Goal: the number of layers at which the minimum direct gap of ZnCd3Se4 (I-42m) reaches 0.952 eV, within 0.060 eV. Calculations with PBE+D3(BJ) in VASP answer this. The available settings are limited to 1, 2, 3 and 5 layers.

Starting at 3 layers gives 1.162 eV. The value is too high, but a single run cannot tell which way to move. At 2 layers we get 1.432 eV. The last step went the wrong way, so the next run is at 5 layers, on the other side. It gives 0.932 eV. 0.932 eV at 5 layers meets the target of 0.952 eV. Total: three runs.